Which of the crystals that contain phosphorus meets a target shear modulus

The aim is to find, among 15 crystals that contain phosphorus, one with a shear modulus of 29 GPa, within 1 GPa. Candidates are calculated one by one with GFN1-xTB in tblite. The mean nearest-neighbour distance of every candidate is known from earlier calculations:

| candidate | structure | mean nearest-neighbour distance (Å) |
|---|---|---|
| Al3InAs2P2 | Pm | 2.39 |
| Al2Ga3InP6 | Pm | 2.42 |
| Al5GaP6 | P31m | 2.40 |
| GaIn6P7 | R3m | 2.54 |
| Al2Ga2SbAsP2 | P-4 | 2.42 |
| AlInP2 | P-4m2 | 2.44 |
| AlGa4InAs2P4 | Cm | 2.42 |
| Al2AsP | I-42d | 2.39 |
| Al3As2P | P3m1 | 2.39 |
| Al2Ga2SbAs2P | P2 | 2.43 |
| In5As4P | I-4 | 2.61 |
| Al6GaInAs2P6 | Cm | 2.40 |
| B4SbAs2P | R3m | 2.03 |
| Al2Ga4As5P | C222 | 2.44 |
| In2AsP | Cm | 2.59 |

Within crystals that contain phosphorus, earlier results indicate that the shear modulus is mostly lower where the mean nearest-neighbour distance is larger. This guides which candidate comes next. Candidate one is AlGa4InAs2P4, at 34 GPa. The value exceeds the target, which points to a larger mean nearest-neighbour distance. AlInP2, with 2.44 Å, gives 29 GPa. This crystal is the one sought, and the search ends.